The volume per atom of Ge2BiSbS5 (R3m) depends on the strain along [0001] under uniaxial stress. Runs with rev-vdW-DF2 in VASP are used to find where it comes to 23.553 Å³, within 0.020 Å³. Runs can only be done at -0.8, 0, +0.8 and +1.6 %. Nothing in between is available.

The first run, at -0.8 %, gives 23.338 Å³. The value so far is too low. Since stretching a crystal usually gives it more volume, the next run moves to 0 %, which gives 23.450 Å³. Joining the last two results by a straight line gives about +0.74 % for the target. At +0.8 %, the nearest setting, the result is 23.565 Å³. This meets the tolerance, which ends the search after three runs.